This study seeks the share of Cu replaced by Ag that brings the mean nearest-neighbour distance of Cu3Rh (Cmmm) to 2.7083 Å, within 0.0100 Å, by means of PBEsol calculations with Quantum ESPRESSO. Runs could be performed exclusively at 0, 33.3, 66.7 and 100 %, and no intermediate settings were considered.

We begin at 33.3 %, which gives 2.6300 Å. The result falls short of the target. As the direction of the dependence is not yet known, a further run at 100 % is performed, yielding 2.7617 Å. From a linear estimate through the last two points, the target is expected near 73 %. We therefore run at 66.7 %, the closest available setting, and obtain 2.7117 Å. With this result inside the tolerance, the search is complete after three runs in total.

The following table summarises all runs in the order in which they were performed.

```
share replaced (%),mean nearest-neighbour distance (Å)
33.3,2.6300
100,2.7617
66.7,2.7117
```